To find the thickness of a film with (10-10) faces at which the electron affinity of CdTe (wurtzite) comes to 4.028 eV within 0.030 eV, we ran PBEsol calculations in GPAW 26.7.0. Calculations could be set up at 4, 7.9, 11.9 and 15.9 Å and at no other settings.

We started at 4 Å, which gave 3.552 eV. After the first run at the end of the range gave too low a value, the only settings left were on one side of it. We ran 7.9 Å next. The result was 3.885 eV. The last step went the right way but not far enough, so the next run was at 11.9 Å, further on. It gave 4.014 eV. The value was within the tolerance, so we stopped after three runs.